Here is the question. At which biaxial strain in the (111) plane does the volume per atom of CeO2 (fluorite) reach 13.108 Å³, within 0.009 Å³? We answer it with PBEsol calculations in VASP 6.6.1. There are runs at 0, +0.5, +1 and +1.5 %. Those are the only settings we can use.

The first run is at +1 %. It gives 13.223 Å³.

The value came out too high. What we know is that stretching a crystal usually gives it more volume. So 0 % is the sensible next step. It gives 13.106 Å³.

This is close enough to 13.108 Å³. We are done, after two runs.